Using PBEsol in the unnamed plane-wave code, we look for the share of Si replaced by Ge at which Si3SnO8 (C2) has a mean nearest-neighbour distance of 1.6466 Å, give or take 0.0060 Å. Runs are limited to 0, 33.3, 66.7 and 100 %, and no other setting can be chosen.

The search begins with a run at 100 %, which gives 1.7739 Å. The first run used the setting at one end of the available range, and its result was too high. That leaves only the settings on one side, so the workflow moves on to 33.3 %, which gives 1.6664 Å. We moved in the right direction but are not there yet. Going further, to 0 %, gives 1.6497 Å. The result is within the tolerance, which ends the search.